Which share of Ga replaced by Al yields the wanted lattice parameter a for InGaZnO4 (R3m)

Runs with SevenNet-l3i5 in SevenNet 0.13.0 search for the share of Ga replaced by Al that brings the lattice parameter a of InGaZnO4 (R3m) to 3.291 Å, within 0.003 Å. At 0, 33.3, 66.7 and 100 % a run is possible, and at no other setting.

At 33.3 %, the first result is 3.337 Å. The value exceeds the target. To find the direction, a second run is made at 100 %. Result: 3.293 Å. This lies within the tolerance. Done in two runs.